PBE calculations in the unnamed code are used to find the biaxial strain in the (110) plane at which TiH2 (fluorite) has a maximum zone-centre phonon frequency without LO shift of 1342.5 cm⁻¹, to within 5.0 cm⁻¹. The available settings are -2.25, -1.5, -0.75 and 0 %, and no runs can be made at other values.

Starting at 0 %, the result is 1283.0 cm⁻¹. First run at an extreme setting: the value is too low. All remaining settings lie on one side of it. Next is -0.75 %, with a result of 1308.3 cm⁻¹. On a straight line through the last two runs, the target falls at about -1.76 %. The run at -1.5 %, closest to that, gives 1333.9 cm⁻¹. Continuing in the same direction to -2.25 % gives 1357.6 cm⁻¹. Result of the search: no suitable setting. The neighbouring settings -2.25 % and -1.5 % give results on either side of 1342.5 cm⁻¹, both outside the tolerance. -1.5 % comes closest, with 1333.9 cm⁻¹. On a straight line between the two results, 1342.5 cm⁻¹ is reached at about -1.77 %.